# Tuning the electron affinity of Al2O3 (R-3c) by thickness of a film with (0001) faces

This section describes a search for the thickness of a film with (0001) faces that brings the electron affinity of Al2O3 (R-3c) to 2.18 eV, with a tolerance of 0.01 eV. All runs use rev-vdW-DF2 in VASP. Prior to these calculations, all structures were relaxed with PBEsol. No setting other than 6.5, 8.7, 10.8 and 13 Å can be used in a run.

The initial setting is 6.5 Å, for which the calculation gives 2.36 eV. With the first run made at a limit of the range and its value too high, settings on only one side are left for consideration. 10.8 Å is selected next. The result is 2.17 eV. With this result inside the tolerance, the search is complete after two runs.